The question here was which of the 10 films with (10-10) faces reaches a surface energy of 1.90 J/m² to within 0.09 J/m². I used PET-OMAD-S in UPET 0.3.1 and calculated the candidates one after the other.

The following table shows the mean nearest-neighbour distance of the candidates, as known from earlier calculations.

| candidate | crystal structure | film | mean nearest-neighbour distance (Å) |
|---|---|---|---|
| MgZrN2(10-10) | R-3m | 4.7 Å | 2.0725 |
| ZnTe(10-10) | wurtzite | 7.5 Å | 2.5652 |
| GaP(10-10) | wurtzite | 6.7 Å | 2.2925 |
| Mg2Zn3SnSe3S3(10-10) | P31m | 12.1 Å | 2.4023 |
| ZrTa2N3(10-10) | P-62m | 4.6 Å | 1.9790 |
| HgS(10-10) | P6_3mc | 3.6 Å | 2.3539 |
| Pd2Si(10-10) | P-62m | 5.6 Å | 2.3958 |
| ScAl3In2N6(10-10) | P31m | 4.9 Å | 1.8943 |
| Al2CdPt(10-10) | P-3m1 | 3.6 Å | 2.5238 |
| WMoN2(10-10) | P-3m1 | 4.9 Å | 2.0905 |

Earlier results for films with (10-10) faces show that those with a larger mean nearest-neighbour distance mostly have a lower surface energy. I used this to guide my choice. I started with Mg2Zn3SnSe3S3(10-10), which gave 0.30 J/m². The value was too low. I therefore picked ZrTa2N3(10-10), with a smaller mean nearest-neighbour distance of 1.9790 Å, and got 2.96 J/m². A straight line through the last two results puts the target at a mean nearest-neighbour distance of about 2.1477 Å. Of the candidates left, WMoN2(10-10) (2.0905 Å) comes nearest, and it gave 1.84 J/m². This crystal matches the target of 1.90 J/m² within the tolerance, which ended my search.